# Screening of crystals with the cubic perovskite structure by elastic constant C44

Target: elastic constant C44 of 42.86 GPa, within 4.00 GPa, among 9 crystals with the cubic perovskite structure. Method r2SCAN, program unnamed, one candidate per run.

Earlier calculations give the volume per atom of all candidates. They are collected in the following table.

```
candidate  volume per atom (Å³)
BaSiO3                   10.893
SrGeO3                   11.000
TaAgO3                   12.398
BaTiS3                   22.392
KTaO3                    12.706
NaTaO3                   12.274
CaGeO3                   10.402
BaGeO3                   12.019
LiTaO3                   12.139
```

Among crystals with the cubic perovskite structure, earlier results indicate that a larger volume per atom mostly goes with a lower elastic constant C44. The choice of candidates was guided by this.

Starting with CaGeO3, an elastic constant C44 of 150.40 GPa is obtained. To bring the value down, KTaO3 is calculated (volume per atom 12.706 Å³, larger): 107.67 GPa. Since the result is too high, BaTiS3 follows, its volume per atom being larger at 22.392 Å³. It gives 44.44 GPa. With this result the search ends, since this crystal is the one being looked for.